Aim of this series: pick out, from 13 films with (10-10) faces that contain sulfur, a crystal with a minimum direct gap of 1.95 eV within 0.07 eV, calculating one candidate at a time with PBEsol in VASP. The table below records the mean nearest-neighbour distance of the candidates, taken from earlier calculations.

| candidate | crystal structure | film | mean nearest-neighbour distance (Å) |
|---|---|---|---|
| ScAl5SeC3S2(10-10) | – | 10 Å, Sc at the surface | 2.0360 |
| CdHgS2(10-10) | P6_3mc | 3.6 Å | 2.4490 |
| Al6SeC3S2(10-10) | – | 10 Å, Al at the surface | 2.0131 |
| Zn3Te2S(10-10) | – | 11 Å, S at the surface | 2.4478 |
| Cd3Te2S(10-10) | – | 12 Å, S at the surface | 2.6390 |
| GaInS3(10-10) | R32 | 5.5 Å | 2.2969 |
| Cd3Hg3TeSe2S3(10-10) | P31m | 12.8 Å | 2.5429 |
| Cd3Se2S(10-10) | P-3m1 | 6.8 Å | 2.5324 |
| MgPb3S4(10-10) | R-3m | 3.5 Å | 2.5608 |
| MgS(10-10) | wurtzite | 7.0 Å | 2.3649 |
| Mg3Se2S(10-10) | P-3m1 | 6.6 Å | 2.4405 |
| Zn2TeS(10-10) | – | 7 Å, S at the surface | 2.3586 |
| ZnS(10-10) | wurtzite | 9.8 Å | 2.2655 |

Guide for the choice: in earlier results for films with (10-10) faces that contain sulfur, those with a larger mean nearest-neighbour distance mostly had a smaller minimum direct gap.

Run 1 was on Mg3Se2S(10-10). The minimum direct gap came to 0.81 eV. Result too low. Moved to a smaller mean nearest-neighbour distance with ZnS(10-10) (2.2655 Å): 2.29 eV. A straight line through the last two results put the target at a mean nearest-neighbour distance of about 2.3057 Å. Of those left, GaInS3(10-10) came nearest (2.2969 Å) and gave 1.95 eV. The value fell within the tolerance, so the search ended with this crystal.